Task: pick out, from 10 crystals that contain aluminium, one with a band gap of 3.3 eV (within 0.1 eV). The band gap comes from RPBE runs in PySCF, one crystal per run. The geometries come from an earlier relaxation with PBE.

We start from the mean atomic mass, which is known for all candidates:

```
candidate           mean atomic mass (u)
Al6GaInB4As12 (P1)                  53.7
YAlInN3 (P3m1)                      45.5
Al2GaN3 (Cmc2_1)                    27.6
AlBAsN (P3m1)                       31.7
AlInSbP (Pmm2)                      73.6
Al4GaInSb6 (P3m1)                   85.3
ScAlGa2O6 (R3)                      30.7
LaYAl2O6 (P4/mmm)                   37.8
YAl3Ga2N6 (P3m1)                    32.8
BaAl2Si2 (Pnma)                     49.5
```

Among crystals that contain aluminium, a higher mean atomic mass mostly goes with a smaller band gap. We use this to choose the next candidate.

We begin with Al6GaInB4As12. It gives 0.5 eV. A lower mean atomic mass should bring the value up. So we try Al2GaN3, at 27.6 u. The result is 3.3 eV. This is the crystal we were looking for.